**Finding a crystal with a wanted volume per atom among crystals of space group P3_121**

The task is to pick from 16 crystals of space group P3_121 the one whose volume per atom is 32.19 Å³, to within 0.90 Å³. Each candidate in turn is calculated with r2SCAN, using the unnamed code.

The candidates and their known mean atomic mass are as follows.

<table>
<tr><th>candidate</th><th>mean atomic mass (u)</th></tr>
<tr><td>Be</td><td>9.0</td></tr>
<tr><td>Cl</td><td>35.5</td></tr>
<tr><td>Ag</td><td>107.9</td></tr>
<tr><td>Y</td><td>88.9</td></tr>
<tr><td>GeO2</td><td>34.9</td></tr>
<tr><td>Br</td><td>79.9</td></tr>
<tr><td>Pd</td><td>106.4</td></tr>
<tr><td>SiO2</td><td>20.0</td></tr>
<tr><td>Bi</td><td>209.0</td></tr>
<tr><td>Te</td><td>127.6</td></tr>
<tr><td>S</td><td>32.1</td></tr>
<tr><td>Zr</td><td>91.2</td></tr>
<tr><td>Mg</td><td>24.3</td></tr>
<tr><td>Ru</td><td>101.1</td></tr>
<tr><td>TiO2</td><td>26.6</td></tr>
<tr><td>HgTe</td><td>164.1</td></tr>
</table>

In crystals of space group P3_121, a higher mean atomic mass tends to come with a larger volume per atom. Earlier results show this, and it steers the next pick.

Ru is tried first. Its volume per atom is 15.62 Å³.

That is too low. So we take a crystal with a higher mean atomic mass: Bi, at 209.0 u. It gives 34.43 Å³.

This lies above the target. We move to a lower mean atomic mass and pick HgTe (164.1 u). It gives 32.77 Å³.

The target was 32.19 Å³, and this crystal meets it. We stop after three runs.